This memo tracks a search: for SnO2 (P3_121), what thickness of a film with (0001) faces brings the ionisation energy to 8.656 eV within 0.030 eV? Each run uses HSE06@PBE in GPAW 26.7.0. Structural relaxation was done separately and earlier, with PBEsol. For this study, runs are limited to 6.3, 8.3, 10.4 and 12.5 Å, with nothing in between.

We start at 8.3 Å and get 8.784 eV. That is too high, and one run does not show which way to move, so the second run goes at 12.5 Å. It gives 8.670 eV. That result is within the tolerance, which wraps up the search after two runs.